Calculations with PBEsol in VASP 6.6.1 are used to find the biaxial strain in the (111) plane that gives ScRu (CsCl type) a Fermi velocity of 5.089 ×10⁵ m/s, with a tolerance of 0.020 ×10⁵ m/s. Runs are available at 0, +1, +2 and +3 % and at no intermediate or further settings.

At 0 %, the first calculation gives 5.301 ×10⁵ m/s.

With the first run at the edge of the range giving too high a value, the search could only move in one direction. +1 % was therefore used next and gave 5.210 ×10⁵ m/s.

From the last two runs, a linear estimate gives roughly +2.3 %. The next run is therefore at +2 %, the nearest possible setting, and gives 5.094 ×10⁵ m/s.

This meets the target within the tolerance. The search stops here, with three runs made in total.